For Zr2N2O (Pnma), we look for the thickness of a film with (001) faces that gives a mean nearest-neighbour distance of 1.97 Å within 0.01 Å, using PET-MAD-S 1.6 calculations in UPET. We restrict the calculations to the settings 4.2, 8.4, 12.6 and 16.8 Å, since the setup admits no others.

At 8.4 Å, the first calculation yields 2.04 Å.
We are above the target and do not yet know the direction, so we probe 4.2 Å. The result is 1.97 Å.
The result meets the target of 1.97 Å within the tolerance, so the search stops here.